## Target density for In2SbP (Cm): search over share of In replaced by Al

For In2SbP (Cm), the share of In replaced by Al giving a density of 4.80 g/cm³ within 0.08 g/cm³ is located by calculations with PBE in the unnamed plane-wave code. Calculations are available only at the following settings: 0, 25, 50, 75 and 100 %.

A first calculation at 50 % gives 4.37 g/cm³.

Too low so far. The direction cannot be inferred from a single run, so the next run is at 0 %, with a result of 5.10 g/cm³.

A linear estimate based on the last two runs points to about 21 %, and the nearest available setting, 25 %, yields 4.76 g/cm³.

This is within the tolerance, and the search was stopped after three runs.